**Search among crystals of space group Immm for a target volume per atom**

The question is which of 11 crystals of space group Immm has a volume per atom equal to 13.036 Å³ to within 0.100 Å³. Candidates are calculated one after another with HISS, using the unnamed plane-wave code.

Each candidate is listed with its mean atomic mass, which does not need to be calculated.

```
candidate  mean atomic mass (u)
HfTi2C3                   51.71
TaAl2N3O                  41.85
La2TaN3O                  73.83
PtRu2                    132.41
Y2TaN3O                   59.54
HfVSn2O8                  49.57
Ti2TaC3                   52.12
PtRh2                    133.63
Lu2TaN3O                  84.13
Sc2TaN3O                  46.98
Nb2CuSi2                  61.11
```

Earlier results for crystals of space group Immm show that those with a higher mean atomic mass mostly have a larger volume per atom. This guides the choice of candidates.

The first candidate is PtRu2. Its volume per atom is 13.687 Å³. To lower the result, Lu2TaN3O is chosen, whose mean atomic mass is lower (84.13 u). Its value is 13.040 Å³. The value lies within the tolerance around the target of 13.036 Å³, so this crystal is the one sought.